This search covers 13 single layers. The goal is an ionisation energy of 6.57 eV, within 0.07 eV. Each candidate is calculated in turn with PBE in Quantum ESPRESSO. The structures used here come from an earlier relaxation with LDA.

The table below lists the band gap of each candidate. These values come from earlier calculations.

```
candidate,band gap (eV)
TiPbBr6,1.476
BiSbSe3,0.610
MnSnP2S6,0.942
MnSnP2Se6,0.685
MoS2,1.877
NbReW2S8,1.782
TiO2,2.892
SnSe2,0.780
MnSnP2Se4S2,0.729
CrSBr,0.543
GaSBr,1.490
BiSbTe3,0.832
MoSeS,1.755
```

For single layers, earlier data link band gap and ionisation energy. A larger band gap mostly comes with a higher ionisation energy. The search follows this link.

The first candidate is SnSe2. Its ionisation energy comes out as 5.91 eV. The value falls short of the target. The search moves to a larger band gap. TiPbBr6 has 1.476 eV and gives 6.55 eV. This crystal meets the target. No further candidates were checked.